### Screening crystals that contain silicon for a target density

Which of 12 crystals that contain silicon has a density of 6.342 g/cm³, within 0.100 g/cm³? We calculated the density with r2SCAN+rVV10 in the unnamed plane-wave code, one candidate at a time.

Below, each candidate is listed together with its known mean atomic mass.

```
candidate     structure  mean atomic mass (u)
CoIr2Si6           Immm                 67.99
Si3SnO8            P3m1                 27.58
VSiGe              F222                 50.55
Ni3RuSi4             R3                 48.69
Zr2SiSnO8          Cmm2                 38.10
NiSi              P2_13                 43.39
Co3Mo3Si2Sn2         Pm                 75.82
In2CdSiO4         P-3m1                 54.27
Si3Sn            I4/mmm                 50.74
NbPdSi            P-62m                 75.80
Si3GeSn4O16        Imm2                 36.99
PrNi2Si2         I4/mmm                 62.89
```

Earlier results establish a tendency within crystals that contain silicon: those with a higher mean atomic mass mostly have a higher density. The candidates were chosen with this in mind.

For PrNi2Si2, the first candidate, the calculation yields 6.770 g/cm³. The value lies above the target. The next candidate, In2CdSiO4, has a lower mean atomic mass of 54.27 u and gives 6.274 g/cm³. This agrees with the target of 6.342 g/cm³ within the tolerance, so this crystal is the one sought, identified after two runs.